This search covers 11 crystals of space group Imm2. The aim is a minimum direct gap of 3.7 eV, within 0.1 eV, calculated with HSE06+D3(BJ) in VASP, one crystal after another. Before these calculations, another method, PBEsol, relaxes the crystal structures. We already have the mean atomic mass of each candidate, listed here:

| candidate | mean atomic mass (u) |
|---|---|
| Al2Ga3Sb5 | 87.19 |
| CdHg2Te3 | 149.40 |
| ZnCd4Se2S3 | 76.91 |
| Al2GaAs2P | 50.75 |
| Cd4HgTe3Se2 | 119.10 |
| B3Sb2As | 58.48 |
| MgCdHg3Se5 | 113.33 |
| SiGe2SnO8 | 35.00 |
| Al5As4P | 46.56 |
| Al4GaSb5 | 78.65 |
| Mg3Te2Se | 67.85 |

Within crystals of space group Imm2, earlier results show that a higher mean atomic mass mostly means a smaller minimum direct gap. The search relies on this rule for these crystals only.

ZnCd4Se2S3 goes first, with a minimum direct gap of 1.8 eV. That is too low, so we move to a crystal with a lower mean atomic mass: SiGe2SnO8, at 35.00 u. It gives 3.6 eV. That settles it. This crystal is the one sought, found after two runs.